Calculations with PET-OMat-S in UPET were used to determine at which pressure the density of AlFePtRh (Pmmm) comes to 11.378 g/cm³, within 0.010 g/cm³. Runs are available at 0, 1.5, 3 and 4.5 GPa and at no other settings, which means the setting in question can only be one of these.

The search begins at 3 GPa, where the result is 11.470 g/cm³. It is known that pressure raises the density. With the current value too high, this pointed the search toward 0 GPa, and the run there gave 11.286 g/cm³. A linear estimate from the last two results places the target near 1.5 GPa. The closest setting available is 1.5 GPa, where the value is 11.377 g/cm³. Since the value is within the tolerance, the search ends at this run, having used three runs in total.

The following table gathers these runs, ordered as they were performed.

```
pressure (GPa)  density (g/cm³)
3                        11.470
0                        11.286
1.5                      11.377
```